## A screen of crystals that contain hafnium for a given mean nearest-neighbour distance

Target: a mean nearest-neighbour distance of 2.1777 Å ± 0.0200 Å, sought among 11 crystals that contain hafnium. Each candidate is a separate SevenNet-0 calculation in SevenNet.

The table below gives the known mean atomic mass for every candidate.

```
candidate	mean atomic mass (u)
Zr2HfTiS8 (P-4m2)	55
HfTiN2 (Cm)	64
HfTa2NbO8 (Pmmm)	63
Zr6Hf4VAlN12 (C2)	63
Hf3Si3N8 (C2)	52
HfNiIrSi2 (I-4m2)	97
HfPbS3 (Pnma)	96
Zr2HfNbO8 (C222)	48
SrHfAl2O6 (Imm2)	42
Hf2Al3Au3 (Amm2)	129
HfGe3F10 (Pmmm)	42
```

Earlier work on crystals that contain hafnium suggests that their mean atomic masses and mean nearest-neighbour distances mostly rise together, a higher mean atomic mass going with a larger mean nearest-neighbour distance. That guided the selection here.

Starting with HfNiIrSi2, the calculated mean nearest-neighbour distance is 2.4357 Å. Too high. Moving to a lower mean atomic mass, the search takes HfTiN2, at 64 u, which returns 2.1713 Å. This crystal is therefore the one sought, and the search ends here.